### Screening crystals of space group R3m for a target maximum zone-centre phonon frequency without LO shift

The task is to find, among 12 crystals of space group R3m, one whose maximum zone-centre phonon frequency without LO shift is 760.6 cm⁻¹ within 20.0 cm⁻¹. Calculations use PBEsol in the unnamed code, one crystal at a time.

Known mean atomic masses of the candidates:

| candidate | mean atomic mass (u) |
|---|---|
| ZrVC | 51 |
| InBAsP | 58 |
| AlGa4Sb5 | 91 |
| Al7Sb3As4 | 61 |
| Al3GaInSb5 | 87 |
| Ga3AlN4 | 37 |
| Ga4BSb2As3 | 76 |
| Hf4TiC2N3 | 83 |
| Zn4CdS5 | 53 |
| MgZn4O5 | 37 |
| AgInTe2 | 119 |
| ScAgS2 | 54 |

The choice is guided by earlier results for crystals of space group R3m: where the mean atomic mass is higher, the maximum zone-centre phonon frequency without LO shift is mostly lower.

1. The first candidate is Hf4TiC2N3. Its maximum zone-centre phonon frequency without LO shift comes out at 680.3 cm⁻¹.
2. Too low, so next is Ga4BSb2As3, with its lower mean atomic mass (76 u). It comes out at 537.7 cm⁻¹.
3. The rule of thumb fails for Ga4BSb2As3, whose result moved off target. Since mean atomic mass is not all that counts, more candidates follow. To bring the value up, ZrVC follows, whose mean atomic mass of 51 u is lower. Result: 620.3 cm⁻¹.
4. Too low. Next comes Ga3AlN4, with a lower mean atomic mass of 37 u, giving 762.9 cm⁻¹.

This crystal is the one looked for, found after four runs.